Rigid-ion Morse calculations in LAMMPS 22 Jul 2025, done one candidate at a time, are used to find which of 14 crystals of space group R-3m has a transverse speed of sound within 0.070 km/s of 4.251 km/s.

For all candidates, the mean atomic mass is known in advance:

```
candidate   mean atomic mass (u)
Mg3ZnO4                    25.29
Co2Ni3O5                   37.39
MgZn3Ge2O8                 35.26
MgCoO2                     28.81
ZnNi3O4                    38.18
CaZn3O4                    37.53
ZrTiO4                     33.85
Mg3ZnGe2O8                 29.40
MgZn3Sn2O8                 41.85
MgZnO2                     30.42
Mg3ZnSn2O8                 35.98
Mn3Co2O5                   36.27
SrMgO2                     35.98
Mg3ZnSi2O8                 23.03
```

Among crystals of space group R-3m, a higher mean atomic mass has mostly gone with a lower transverse speed of sound in earlier results. This guides which candidate to try next.

The search begins with MgZn3Sn2O8, for which the transverse speed of sound is 2.851 km/s. The value is too low. MgZnO2, whose mean atomic mass is lower at 30.42 u, comes next and gives 4.429 km/s. A linear estimate from the last two results places the target near a mean atomic mass of 31.71 u. The nearest remaining candidate is ZrTiO4 (33.85 u), which yields 4.305 km/s. That is within the tolerance, so the search ends with this crystal.